## Reaching a target volume per atom in Ga2In2AsP3 (Pmm2) by varying the strain along [100] under uniaxial stress

This study searches for the strain along [100] under uniaxial stress that brings the volume per atom of Ga2In2AsP3 (Pmm2) to 23.158 Å³, to within 0.020 Å³, using PBEsol calculations in VASP 6.6.1. Only the settings -2, -1, 0, +1 and +2 % were available for the runs.

We start at 0 %, where the calculation yields 23.274 Å³. At this point the result is too high. It is known that stretching a crystal usually gives it more volume. This points the search toward -2 %, where the value is 23.036 Å³.

A straight line through the last two runs reaches the target at about -1.0 %. The nearest available setting is -1 %, which gives 23.157 Å³. This is within the tolerance of the target, so the search ends here.